Target: a density of 7.186 g/cm³ for ZrN (rock salt), with a tolerance of 0.010 g/cm³. We vary the pressure and calculate each case with SevenNet-l3i5 in SevenNet. Any run has to use one of 0, 2.5, 5, 7.5 and 10 GPa. Settings in between are not available.

At 10 GPa the result is 7.392 g/cm³. We are too high at the moment. We know that pressure raises the density. That points to 7.5 GPa, which gives 7.325 g/cm³. Fit a straight line to the last two results and the target lands at roughly 2.3 GPa. At 2.5 GPa, the nearest setting, we get 7.186 g/cm³. The result matches 7.186 g/cm³ within the tolerance, which ends the search after three runs.